The question is at which biaxial strain in the (001) plane the mean nearest-neighbour distance of SrTiO3 (cubic perovskite) reaches 2.1544 Å, within 0.0010 Å. Calculations with PBE in the unnamed plane-wave code provide the answer. Calculations are available only at 0, +1.5, +3 and +4.5 %, so the search is confined to these settings.

At 0 %, the initial run yields 2.1313 Å. Because stretching a crystal usually moves its atoms apart, a result that is too low points to the side of the range where +3 % lies, and the run at that setting gave 2.1453 Å.

According to a linear estimate from the last two runs, the target lies near +4.9 %. At +4.5 %, the nearest setting available, the calculation yields 2.1539 Å. This is close enough to the target of 2.1544 Å, and the search ended after three runs.